WSi2 (I4/mmm): finding the right biaxial strain in the (001) plane for a target density

Here's the question. At what biaxial strain in the (001) plane does the density of WSi2 (I4/mmm) reach 9.548 g/cm³, within 0.030 g/cm³? We answer it with MACE-MPA-0 calculations in MACE. The choices are -2, -1, 0, +1 and +2 %. Those are the only settings we can run.

Let's begin at 0 %. We get 9.833 g/cm³.

The last value was too high. We know stretching a crystal usually lowers its density. That tells us the side to search. +2 % is next, and it gives 9.541 g/cm³. This one is within the tolerance. So we are finished. It took two runs.